Our question: at what biaxial strain in the (0001) plane does the mean nearest-neighbour distance of AlGa5As6 (R3) reach 2.498 Å, within 0.001 Å? We answer it with PBE calculations in the unnamed code. The answer must come from the settings we can actually run. Those are 0, +1.2, +2.4 and +3.6 %, and only those.

Our starting point is 0 %. There the value is 2.482 Å. Physics tells us that stretching a crystal usually moves its atoms apart. The value is too low, so we step to +2.4 %. The result is 2.502 Å. The runs at 0 % and +2.4 % sit on either side of the target. A setting between them is next: +1.2 %. It gives 2.498 Å. This is close enough to the target of 2.498 Å. We stop here.